It is to be determined at which share of F replaced by Br the band gap of NaF (rock salt) is 4.101 eV, with a tolerance of 0.060 eV. PBEsol calculations in FLEUR MaX-R8.1 are used for this. For this question, results can be obtained at 0, 25, 50, 75 and 100 % only.

A first run was made at 25 %, giving 5.007 eV. As the value is too high and the direction could not yet be judged, a second run was carried out at 75 %. A value of 4.205 eV was obtained.

The direction of the last step was correct, but it did not go far enough. At 100 %, further on, 4.062 eV was obtained. The tolerance is met, so the search is ended here.